To find the strain along [100] under uniaxial stress that gives Al4SbAs2P (Pmm2) a minimum direct gap of 0.789 eV (within 0.005 eV), I ran a series of PBE+D4 calculations in CP2K 2026.2. The set of settings is fixed at 0, +0.8, +1.6 and +2.4 %, and runs outside that set are not possible.

A first run at +0.8 % comes out at 0.835 eV.

This is too high. One run does not show which direction to move in, so the second run is at 0 %, giving 0.787 eV. That counts as a match for the target, and the search is finished after two runs.